Which of 14 crystals that contain titanium has a formation energy of −1.364 eV/atom, within 0.100 eV/atom? We calculate the formation energy with optB88-vdW in SIESTA, one candidate after another. The table below collects the mean nearest-neighbour distance of every candidate from earlier calculations.

| candidate | mean nearest-neighbour distance (Å) |
|---|---|
| Zr2TiO6 (C222) | 1.88 |
| HfTiSiGe (P2_1/m) | 2.58 |
| Ba2TiPbO6 (P4mm) | 2.16 |
| TiO2 (C2/m) | 1.86 |
| TiSnSe4 (Pmn2_1) | 2.63 |
| Ti3ReSe3S5 (P3m1) | 2.49 |
| TiMoSi2 (P2_1/m) | 2.53 |
| HfTiO4 (P2/c) | 1.96 |
| Zr2TiSiO8 (C2/m) | 1.90 |
| ZrTiSiSnO8 (P-1) | 1.90 |
| TiTaN2 (Imm2) | 2.19 |
| Hf2TiNbO8 (Cmm2) | 2.03 |
| ScTi2AgO6 (I-42m) | 2.05 |
| TiMoS4 (P-6m2) | 2.44 |

Earlier results establish a rule that holds for crystals that contain titanium: the mean nearest-neighbour distance and the formation energy mostly rise together. This rule steers the search. We begin with Ba2TiPbO6, which gives −2.772 eV/atom. Since the result is too low, the next candidate has a larger mean nearest-neighbour distance. We choose Ti3ReSe3S5 (2.49 Å) and obtain −1.147 eV/atom. A straight line through the last two results crosses the target at a mean nearest-neighbour distance near 2.45 Å. We therefore calculate TiMoS4, whose mean nearest-neighbour distance of 2.44 Å is closest, and get −1.379 eV/atom. The value lies within the tolerance, so this is the crystal in question and no further candidates need checking.